**Dependence of the volume per atom of Hf2TiAlC4 (Pmmm) on the strain along [100] under uniaxial stress**

Calculations with LDA, performed in GPAW, are used to find the strain along [100] under uniaxial stress at which Hf2TiAlC4 (Pmmm) has a volume per atom of 11.02 Å³, allowing a deviation of 0.01 Å³. Calculations are available only at the settings -0.5, 0, +0.5 and +1 %.

Starting at 0 %, the calculation produces 10.99 Å³.

The value so far is too low. Since stretching a crystal usually gives it more volume, the next run used +0.5 %, which gave 11.02 Å³. The result falls within the tolerance, which ends the search after two runs.